Question: at which biaxial strain in the (001) plane does the minimum optical phonon frequency of SnO (P4/nmm) reach 118.45 cm⁻¹, within 0.30 cm⁻¹? Calculations with LDA in SIESTA answer it. Runs can be made only at -3, -1.5, 0, +1.5 and +3 %. Settings in between cannot be run.

A first calculation at 0 % yields 119.03 cm⁻¹. The result exceeds the target. To find the direction, a second run is made at -3 %. Result: 123.84 cm⁻¹.

The last step went the wrong way. The next run is at +1.5 %, on the other side. It gives 117.42 cm⁻¹. The search ends without a match. The target 118.45 cm⁻¹ falls between the results for 0 % and +1.5 %, two neighbouring settings. Neither lies within the tolerance. 0 % comes closest, at 119.03 cm⁻¹. Linear interpolation puts the target near +0.5 %.